At which shear strain between [1-100] and [0001] does the minimum direct gap of BN (P6_3/mmc) come to 5.176 eV, within 0.001 eV? This is answered by r2SCAN+rVV10 calculations carried out in the unnamed code. Only 0, +1.5, +3 and +4.5 % are supported as settings for new runs.

At 0 %, a value of 5.179 eV is obtained.
The opening run at the outermost setting gave too high a value. The search was accordingly continued on the only side left, with +1.5 %, for which 5.176 eV was obtained.
Since the target is reached within the tolerance, the search is complete.